### Matching a specified minimum direct gap among crystals that contain oxygen

This search determines which of 9 crystals that contain oxygen reaches a minimum direct gap of 5.8 eV within 0.2 eV. The minimum direct gap is obtained with WC in ABINIT, for one candidate per run. The crystal structures were relaxed beforehand with r2SCAN.

Each candidate is listed with its mean atomic mass, which does not need to be calculated.

```
candidate         structure  mean atomic mass (u)
K2ScBO4               F-43m                  24.7
YScO3                P2_1/m                  36.4
YOF            half-Heusler                  41.3
K3AuO                 Pm-3m                  66.1
SiO2                 P6_222                  20.0
SnO2                 P6_222                  50.2
Sr2TiSnO6             Fm-3m                  43.8
KNbO3                   R3m                  36.0
HfGeO3     cubic perovskite                  59.8
```

Selection rule, valid for crystals that contain oxygen: a higher mean atomic mass mostly indicates a smaller minimum direct gap, according to earlier results. Candidate 1: YScO3. Calculated minimum direct gap: 4.2 eV. Below target. Selecting a lower mean atomic mass: SiO2, mean atomic mass 20.0 u, result 6.0 eV. This is the crystal that was looked for. No further candidates are examined.